## Strain along [1-100] under uniaxial stress as a handle on the effective hole mass of TiSi3O8 (R3m)

Here's the question: at which strain along [1-100] under uniaxial stress does the effective hole mass of TiSi3O8 (R3m) reach 1.426 mₑ, to within 0.005 mₑ? We answer it with PBEsol calculations in VASP. Before guessing, remember that the setting can only be -4.5, -3, -1.5 and 0 %, because those are the runs we are able to do.

Our first run is at 0 %, and it returns 1.496 mₑ. Look at where we started: an end of the range, and the value was already too high. Only one direction is left, so we go to -1.5 %, which gives 1.443 mₑ. That went the right way but not far enough, so we go on to -4.5 %, which gives 1.401 mₑ. If the change were linear, the target would be at about -2.7 %. Nearest to that is -3 %, and the run there gives 1.429 mₑ. So we are within the tolerance of the target and can stop here.